The question: which of 13 films that contain gallium has an ionisation energy of 5.35 eV, within 0.08 eV? We calculate the ionisation energy with HSE06@PBE in GPAW 26.7.0, one candidate at a time. For the structures, we relied on a prior relaxation with PBEsol. The table lists the band gap of each candidate, as known from earlier calculations.

\begin{tabular}{lrrr}
\hline
candidate & crystal structure & film & band gap (eV) \\
\hline
AlGaIn2As4(010) & Cm & 10.4 Å & 1.404 \\
GaInP2(110) & I-42d & 4.0 Å & 2.497 \\
AlGaInN3(001) & P2\_1 & 9.8 Å & 2.794 \\
AlGaAsP(11-20) & – & 8 Å, P at the surface & 1.805 \\
AlGaInAs3(010) & Imm2 & 8.2 Å & 1.625 \\
Ga3InAs2P2(010) & Cm & 6.0 Å & 0.935 \\
GaAlAs2(11-20) & R3m & 12.1 Å & 1.550 \\
Ga5InN6(10-10) & P31m & 4.9 Å & 2.336 \\
Ga5As3P2(100) & Imm2 & 7.9 Å & 1.692 \\
GaHO2(010) & Pnma & 4.5 Å & 4.570 \\
Al5Ga3In2N10(11-20) & – & 8 Å, In at the surface & 2.461 \\
Ga3NO3(0001) & P6\_3/m & 6.2 Å & 3.011 \\
AlGaInSb3(100) & Imm2 & 11.1 Å & 1.025 \\
\hline
\end{tabular}

The choice is guided by earlier results for films that contain gallium, in which those with a larger band gap mostly have a higher ionisation energy.

We begin with Ga3NO3(0001), which gives 7.29 eV. Above the target, so we choose GaAlAs2(11-20), whose band gap of 1.550 eV is smaller, and obtain 5.49 eV. A straight line through the last two results puts the target at a band gap of about 1.436 eV. Of those left, AlGaIn2As4(010) comes nearest (1.404 eV), and it gives 5.35 eV. That is within the tolerance, so the search is over.